# Selecting among crystals that contain tin by mean nearest-neighbour distance

The question here is which of 12 crystals that contain tin has a mean nearest-neighbour distance of 2.7153 Å, within 0.0300 Å, with the mean nearest-neighbour distance calculated for one candidate at a time at the SevenNet-0 level in SevenNet.

For all candidates the mean atomic mass is available in advance, as the following table shows.

```
candidate	structure	mean atomic mass (u)
SrCaTiSnO6	I-4	39.03
SnSiO4	I4_1/amd	35.13
Sr4SnPbO8	C2/m	57.46
ZrSnPb2O6	I4/m	72.03
SrTi2SnO6	Fm-3m	39.81
SiSn3	P3m1	96.05
Sn2Sb2O7	Fd-3m	53.90
NiPd2Sn	Pmmn	97.56
Ba2TiSnO6	Fm-3m	53.72
Ti5SnN6	C2/m	36.84
HfSn3O8	P2	55.22
FeSnF4	Cmmm	41.76
```

Since earlier results for crystals that contain tin show that those with a higher mean atomic mass mostly have a larger mean nearest-neighbour distance, the mean atomic mass of each candidate offered a guide to where its mean nearest-neighbour distance would lie.

Calculated first, NiPd2Sn has a mean nearest-neighbour distance of 2.7690 Å. Because the last value is too high, SiSn3 is chosen next for its lower mean atomic mass of 96.05 u, yielding 2.6968 Å. This value matches the target of 2.7153 Å within the tolerance, so this crystal is the one sought.